Search for a given minimum optical phonon frequency among crystals of space group Pm that contain silver

The aim is to identify, among 11 crystals of space group Pm that contain silver, a crystal whose minimum optical phonon frequency is 69.77 cm⁻¹ within 2.00 cm⁻¹. Calculations with PET-MAD-S 1.6 in UPET are performed on one candidate at a time. Previous calculations have established the volume per atom of each candidate, and these values are summarized in the table.

```
candidate    volume per atom (Å³)
CuAg5Ge2                     16.6
InCu3Ag2Sn2                  17.9
Cu2Ag3AuSn2                  17.5
Zn2InAgSe4                   25.3
LiAg5Sn2                     18.5
In2CuAg5                     17.6
CuAg5Sb2                     18.7
Cu2AgAu3Sn2                  18.1
GaIn3Ag3Sb                   22.8
CuAg5Bi2                     19.9
Cu5AgSn2                     14.9
```

Earlier results for crystals of space group Pm that contain silver show that those with a larger volume per atom mostly have a lower minimum optical phonon frequency, and this tendency guides the choice of candidates.

For CuAg5Ge2, the first candidate, the minimum optical phonon frequency is found to be 44.49 cm⁻¹. The value lies below the target. The next candidate is therefore Cu5AgSn2, with a smaller volume per atom of 14.9 Å³, and its calculation yields 70.12 cm⁻¹. This crystal thus satisfies the condition of the search, which ends here.